## Search among crystals that contain copper for a given Fermi velocity

The question is which of 9 crystals that contain copper has a Fermi velocity of 11.3 ×10⁵ m/s, within 0.3 ×10⁵ m/s. The Fermi velocity is calculated with PBEsol in SIESTA, one candidate after the other. Earlier calculations provide the mean nearest-neighbour distance for all candidates, as listed here.

| candidate | mean nearest-neighbour distance (Å) |
|---|---|
| CuAu2 (I4/mmm) | 2.672 |
| CuAg2Sn (Heusler) | 2.813 |
| Al3Cu (Cmmm) | 2.729 |
| TaCu2 (P6/mmm) | 2.481 |
| TiCu (NiAs type) | 2.443 |
| TiCu (R-3m) | 2.659 |
| CuRu (R-3m) | 2.609 |
| CuSn (P4/nmm) | 2.669 |
| AlCu3 (Fm-3m) | 2.501 |

The choice follows a trend seen in earlier results for crystals that contain copper. When the mean nearest-neighbour distance is larger, the Fermi velocity is mostly higher too. The first candidate is TaCu2. Its Fermi velocity comes out as 5.4 ×10⁵ m/s. Too low. We pick a candidate with a larger mean nearest-neighbour distance, CuSn (2.669 Å). The result is 9.4 ×10⁵ m/s. A straight line through the last two results puts the target at a mean nearest-neighbour distance of about 2.758 Å. Among those left, Al3Cu comes nearest (2.729 Å). It gives 11.3 ×10⁵ m/s. This crystal is the match. The search took three runs.